A search of crystals that contain aluminium for a specified mean nearest-neighbour distance

Which of 12 crystals that contain aluminium has a mean nearest-neighbour distance of 2.391 Å, within 0.030 Å? We calculated the mean nearest-neighbour distance with PET-OMAD-S in UPET 0.3.1, one candidate at a time.

The candidates and their previously known mean atomic mass are as follows.

| candidate | mean atomic mass (u) |
|---|---|
| Al6CoCu2Ag (P3m1) | 46 |
| HfAlTlBi2 (P-4m2) | 166 |
| AlIn2BN4 (P3m1) | 40 |
| AlNi (R-3m) | 43 |
| YAlN2 (P-4m2) | 36 |
| Al4Pt (I4/mmm) | 61 |
| Al3GaIn2N6 (P31m) | 39 |
| Al3Ga2Sb2As3 (Cm) | 69 |
| Al2Ga2As3N (P-4m2) | 54 |
| Al2GaInSbAs3 (Cm) | 73 |
| Al2Ga2SbAs3 (Pmm2) | 67 |
| Al5As3P2 (Cm) | 42 |

Among crystals that contain aluminium, a higher mean atomic mass has mostly been found together with a larger mean nearest-neighbour distance in earlier results, and the selection of candidates was guided accordingly.

The calculation for Al4Pt, taken first, gives 2.735 Å. As the result exceeds the target, we turned to a crystal with a lower mean atomic mass, namely YAlN2 (36 u), which yields 2.024 Å. Linear estimation from the two most recent results points to a mean atomic mass of about 49 u. Among the remaining crystals, Al6CoCu2Ag, with 46 u, is closest and gave 2.423 Å. Fitting a straight line to the last two points, the target corresponds to a mean atomic mass near 45 u. AlNi, at 43 u, is the nearest candidate left and yields 2.488 Å. The result for AlNi runs counter to the rule of thumb, and the mean atomic mass therefore cannot be the only consideration. As the result exceeds the target, we turned to a crystal with a lower mean atomic mass, namely Al3GaIn2N6 (39 u), which yields 1.941 Å. With the value below the target, the search moved to Al5As3P2, a crystal with a higher mean atomic mass (42 u), which gives 2.396 Å. As this value matches the target within the tolerance, the search ends with this crystal, after six runs in total.